What strain along [110] under uniaxial stress brings the density of SiC (zinc blende) to 3.273 g/cm³? We accept anything within 0.005 g/cm³ and find it with PBEsol calculations in VASP 6.6.1. The settings we can run are -2.4, -1.2, 0, +1.2 and +2.4 %, and those are the only ones available to us.

Starting at 0 %, we get 3.215 g/cm³. Here the physics tells us where to go: stretching a crystal usually lowers its density. Our value is too low, so we step to -2.4 % and get 3.271 g/cm³. That is within the tolerance of the target, so the search ends here.